Calculations with HSE06@PBE in GPAW 26.7.0 were used to find the strain along [1-100] under uniaxial stress at which the minimum direct gap of Si5SnC6 (P3m1) is 3.350 eV, within 0.006 eV. Geometries come from an earlier relaxation with PBEsol. There are no runs outside -3, -2, -1 and 0 %, so intermediate settings cannot be checked.

At -2 % the result is 3.309 eV. Too low. With a single point the direction is unknown, so a second run at -1 %: 3.351 eV. This meets the target within the tolerance. Total: two runs.